ZrMo3N4 (P-3m1): which shear strain between [1-100] and [0001] gives a mean nearest-neighbour distance of 2.1796 Å, to within 0.0010 Å? Calculations with SevenNet-0 in SevenNet should answer this. The available settings are 0, +1.12, +2.25 and +3.38 %. No runs are possible between or beyond them.

At 0 % the result is 2.1967 Å.

An end setting was used first and its value is too high. Only one side is left to search, and +2.25 % comes next, with 2.1797 Å. That meets the target of 2.1796 Å within tolerance. No further runs needed.